Task: find the share of In replaced by Ga at which AlIn4As5 (Cm) has a density of 4.879 g/cm³ ± 0.010 g/cm³, using PET-OMat-S in UPET. The available settings are 0, 37.5, 62.5, 87.5 and 100 %, and no others.

At 0 %, the first result is 5.040 g/cm³. Since the first run, at an extreme setting, came out too high, the search can only move in one direction. 37.5 % is next and yields 4.959 g/cm³. A linear estimate based on the last two runs gives about 75 %. The closest setting available is 62.5 %, with 4.885 g/cm³. That meets the target 4.879 g/cm³ within the tolerance. Search complete after three runs.

The table lists all runs described above in the order in which they were made.

| share replaced (%) | density (g/cm³) |
|---|---|
| 0 | 5.040 |
| 37.5 | 4.959 |
| 62.5 | 4.885 |